At which biaxial strain in the (0001) plane does the strain normal to the plane of KNaI2 (R-3m) come to −1.6 %, within 0.3 %? Calculations with r2SCAN, carried out in VASP 6.6.1, are used to answer this. Only the settings -3, -1.5, +1.5 and +3 % are available for the runs.

The initial calculation at +3 % yields −3.0 %.

With the value too low, the choice of the next setting follows from physics: a crystal that is stretched in a plane usually gets thinner across it. The run at −1.5 % gives 1.3 %.

A straight line through the last two runs reaches the target at about +1.5 %. The nearest available setting is +1.5 %, which gives −1.6 %.

The result agrees with the target of −1.6 % within the tolerance, so the search is complete after three runs.

For reference, all runs are collected in the following table in the sequence in which they were made.

| strain (%) | normal strain (%) |
|---|---|
| 3 | −3.0 |
| −1.5 | 1.3 |
| 1.5 | −1.6 |